Among crystals of space group C2/c, a crystal with the wanted volume per atom

Goal: find, among 12 crystals of space group C2/c, a crystal whose volume per atom is 33.9 Å³ give or take 0.7 Å³. Method: MACE-MPA-0, code: MACE 0.3.16, one crystal per run. Below is the mean atomic mass of each candidate, known before the search starts.

| candidate | mean atomic mass (u) |
|---|---|
| GeSnO3 | 48 |
| Li2TiO3 | 18 |
| Li2HfO3 | 40 |
| GeSn3 | 107 |
| Cu2PbO2 | 73 |
| Fe2Pd | 73 |
| Na2TiO3 | 24 |
| NaSbO2 | 44 |
| Li2ZrO3 | 26 |
| VZnF5 | 30 |
| Pb3Te2Se | 159 |
| Fe4B3 | 37 |

Among crystals of space group C2/c, a higher mean atomic mass mostly goes with a larger volume per atom, according to earlier results. This tells us where to look first.

Our first calculation is for NaSbO2: 16.1 Å³.

Too low. The next candidate is Pb3Te2Se, with a higher mean atomic mass of 159 u, and it gives 33.7 Å³.

That is within the tolerance, so this is the crystal we were looking for.